### Adjusting biaxial strain in the (100) plane to reach a specified mean nearest-neighbour distance in ZnAg2SnS4 (I-42m)

Target: a mean nearest-neighbour distance of 2.3947 Å (tolerance 0.0005 Å) for ZnAg2SnS4 (I-42m), to be reached by adjusting the biaxial strain in the (100) plane. Method PBEsol, code VASP. Runs are possible at 0, +0.8, +1.6 and +2.4 % only.

Starting at 0 % gives 2.3916 Å. Stretching a crystal usually moves its atoms apart. With the value too low, +0.8 % is the next setting, and it yields 2.3946 Å. This matches the target within tolerance. Two runs in total.